**Finding the number of layers that gives WSeS (R3m) the band gap we want**

At what number of layers does the band gap of WSeS (R3m) reach 0.55 eV, to within 0.09 eV? In this example we answer that question with PBE+D3(BJ) calculations in GPAW. Only the following settings are available for the runs: 1, 2, 3 and 4 layers.

At 2 layers, the first run comes out at 1.06 eV.

Since the result is too high and one point tells us nothing about the direction, we add a run at 1 layer. This gives 1.79 eV.

That step took us away from the target, so the next run is at 4 layers, on the other side. This gives 0.00 eV.

Since the target falls between the values at 2 layers and 4 layers, the next run is at 3 layers, in between. This gives 0.50 eV.

This is within the tolerance, so the search ends here.

For reference, here are all of the runs from this example, in the order we made them.

\begin{tabular}{lr}
\hline
layers & band gap (eV) \\
\hline
2 & 1.06 \\
1 & 1.79 \\
4 & 0.00 \\
3 & 0.50 \\
\hline
\end{tabular}